## Adjustment of biaxial strain in the (001) plane to reach a set maximum atomic spin moment for Fe2CoCu (P2/m)

The aim was to find the biaxial strain in the (001) plane at which the maximum atomic spin moment of Fe2CoCu (P2/m) reached 2.509 μB, within 0.006 μB. This was determined by calculations with LDA (VWN) in FLEUR. Structural relaxation had been carried out earlier with a different method, PBE. Only the settings 0, +1.2, +2.4 and +3.6 % were open to calculation.

The search began at 0 %, where the calculation gave 2.467 μB. The first run, at an extreme setting, had fallen short of the target. With only one direction open, +2.4 % came next. Its result was 2.548 μB.

A linear estimate from the last two runs gave about +1.2 %, and the calculation was therefore made at +1.2 %, the nearest setting, yielding 2.512 μB. This met the tolerance, and the search stopped after three runs.

The table below gives every run described above, in the order of execution.

| strain (%) | max. spin moment of an atom (μB) |
|---|---|
| 0 | 2.467 |
| 2.4 | 2.548 |
| 1.2 | 2.512 |